The question here is at which strain along [010] under uniaxial stress the minimum direct gap of TaNb2VO10 (Pm) reaches 3.24 eV, to within 0.01 eV. We answer it with HSEsol calculations in VASP. Before these calculations, the structures had been relaxed with another method, r2SCAN. The calculations can only be run at the following settings: -2, -1, 0, +1 and +2 %.

Our first calculation is at +1 %. The result is 3.16 eV. That is lower than we want. One run alone does not show which way the setting should change, so a second run follows at −1 %, giving 3.26 eV.

The target lies between the results at −1 % and +1 %, so we next try 0 %, which lies between them. It gives 3.21 eV. We were not able to reach the target within the tolerance. It lies between the results for −1 % and 0 %, two neighbouring settings, and no setting exists between them. The best we can report is −1 %, with 3.26 eV. A linear estimate places the target of 3.24 eV at about −0.6 %.

Here are the same runs again as a table, in the order in which they were made.

| strain (%) | minimum direct gap (eV) |
|---|---|
| 1 | 3.16 |
| −1 | 3.26 |
| 0 | 3.21 |